For HfWO5 (C2), the biaxial strain in the (100) plane is sought at which its minimum direct gap comes to 2.38 eV, within 0.01 eV, by means of PBEsol calculations performed with CP2K. Structural relaxation had been performed earlier with r2SCAN, and the resulting crystal structures were used as they were. Calculations are available only at 0, +1.2, +2.4 and +3.6 %, so the answer can be given only in terms of these settings.

A first calculation at 0 % gives a value of 2.51 eV. The opening run used a setting at the limit of the range, and its value turned out to be too high. This left only one side of the range open, so the search moved on to +2.4 %, where the value was 2.38 eV. This lies within the tolerance of the target, and the search therefore ends here.